This entry records a search for the pressure at which Au4NF (P-43m) has a lattice parameter a of 4.7853 Å, to within 0.0080 Å. All runs use PW91 in SIESTA. Calculations could be carried out only at the following settings: 0, 2.5, 5 and 10 GPa.

The series began at 0 GPa, with a result of 4.8713 Å.

Given that pressure usually shortens the lattice parameters, a value that is too high indicates on which side the next setting should lie. Accordingly, 5 GPa was chosen and gave 4.7829 Å.

The target is thus met within the tolerance, and the search concludes.

Interpolation between the runs places exactly 4.7853 Å near 4.86 GPa.